## Finding the pressure that gives Pt3Ge (C2/m) a target lattice parameter c

Which pressure gives Pt3Ge (C2/m) a lattice parameter c of 5.531 Å, to within 0.003 Å? Runs with PBE in CP2K 2026.2 settle the question. You can run the calculation only at 0, 3, 6 and 12 GPa.

A first calculation at 0 GPa gives 5.551 Å. So far the result is too high. We know that pressure usually shortens the lattice parameters. This tells us which side to search, and the next run uses 6 GPa, which gives 5.515 Å. The last two runs, joined by a straight line, suggest about 3.3 GPa. The closest available choice is 3 GPa, and it yields 5.532 Å. This lies within the tolerance, so the search stops.